For TaGaO4 (Cmc2_1), we look for the biaxial strain in the (010) plane at which the minimum direct gap equals 2.329 eV within 0.010 eV. Each run uses PBE in VASP. We can run the calculation only at -2, -1, 0, +1 and +2 %.

The search opens with a run at 0 %. It yields 2.453 eV.

The value exceeds the target, and one point alone gives no direction. We therefore run at +2 % and find 2.539 eV.

The last two runs, joined by a straight line, point to roughly -2.9 %. We choose -2 %, the nearest available setting, and find 2.332 eV.

The value falls within the tolerance, which concludes the search.

The following table lists every run described above, in the order in which it was made.

| strain (%) | minimum direct gap (eV) |
|---|---|
| 0 | 2.453 |
| 2 | 2.539 |
| -2 | 2.332 |